Using PET-OMat-S in UPET 0.3.1, we calculate the maximum zone-centre phonon frequency without LO shift of 11 crystals that contain nickel one by one until a value of 243 cm⁻¹, within 9 cm⁻¹, is found.

The table below lists the mean nearest-neighbour distance of each candidate, as known from earlier calculations.

| candidate | structure | mean nearest-neighbour distance (Å) |
|---|---|---|
| Al5NiCu | R3m | 2.61 |
| FeNi2Pt3 | P2/m | 2.62 |
| CoNiB | Fmmm | 2.12 |
| NiIrSi4 | P4/mmm | 2.38 |
| CoNiPdWSi8 | R3m | 2.37 |
| InNi6Bi | Pmm2 | 2.56 |
| MnCo4Ni3 | P-4m2 | 2.47 |
| HfNiSi2 | Pmm2 | 2.45 |
| MnFeNiPd | Pmmm | 2.62 |
| Ni2Pd | P6_3/mmc | 2.45 |
| NiAuGe2 | Pmn2_1 | 2.50 |

Among crystals that contain nickel, a larger mean nearest-neighbour distance mostly goes with a lower maximum zone-centre phonon frequency without LO shift, as earlier results show. This tells us which candidates to try first.

We begin with MnCo4Ni3, whose maximum zone-centre phonon frequency without LO shift comes out at 270 cm⁻¹.

This is too high, so the next candidate should have a larger mean nearest-neighbour distance. We take NiAuGe2, with a mean nearest-neighbour distance of 2.50 Å, and obtain 246 cm⁻¹.

This value lies within the tolerance of the target, so this crystal is the one we were looking for.